## Screening crystals that contain phosphorus for a target value of the formation energy

Using LDA in ABINIT, the formation energy is calculated for one candidate after another, in order to find which of 11 crystals that contain phosphorus reaches -0.2010 eV/atom within 0.0200 eV/atom.

The table below lists the volume per atom of each candidate, as obtained in earlier calculations.

| candidate | structure | volume per atom (Å³) |
|---|---|---|
| Zr2PC | R-3m | 15.0 |
| NbP | rock salt | 15.6 |
| In4BiP3 | P-43m | 27.3 |
| Al2SbP | R3m | 23.9 |
| Al2GaAsP2 | I-4m2 | 20.6 |
| AlIn2AsP2 | I-4m2 | 23.8 |
| Al2InP2N | I-4m2 | 17.2 |
| Al2AsP | R3m | 21.1 |
| In4AsP3 | P-43m | 25.3 |
| In4SbP3 | P-43m | 26.7 |
| Al2InSbP2 | I-4m2 | 24.1 |

Among crystals that contain phosphorus, a larger volume per atom has in earlier results mostly gone with a higher formation energy, and the search is guided accordingly. The first crystal calculated is Al2SbP, with a result of -0.2998 eV/atom. Since the value is too low, a candidate with a larger volume per atom is chosen, namely In4AsP3 (25.3 Å³). The calculation gives -0.2082 eV/atom. The search is thus complete: this crystal meets the requirement within the tolerance.